Calculations with the unnamed code at the r2SCAN+D4 level were used to find the pressure for which the band gap of B2PN (Amm2) lies within 0.01 eV of 1.07 eV. I could run the calculations only at the following settings: 0, 1, 2 and 3 GPa.

The starting point was 0 GPa, where the value came out as 1.15 eV.
Since the first result, taken at the outermost setting, was too high, only one direction was left to explore. The next run used 1 GPa and returned 1.07 eV.
Since this value lies within the tolerance, no further runs were needed, and the search took two runs in total.